At what strain along [001] under uniaxial stress does the Fermi velocity of Co2NiPt (Cmmm) come to 3.234 ×10⁵ m/s within 0.005 ×10⁵ m/s? I determined this with PBEsol calculations in VASP 6.6.1. The available runs cover -2.25, -1.5, -0.75 and 0 % and nothing in between.

I start at 0 % and get 3.195 ×10⁵ m/s. My first run used a setting at one end of the available range, and the value came out too low. That left only the settings on one side. I ran −1.5 % next, and it gave 3.273 ×10⁵ m/s. Drawing a straight line through the last two results puts the target at about −0.75 %. At −0.75 %, the nearest setting I can use, the result is 3.237 ×10⁵ m/s. This result meets the target within the tolerance, and three runs were enough.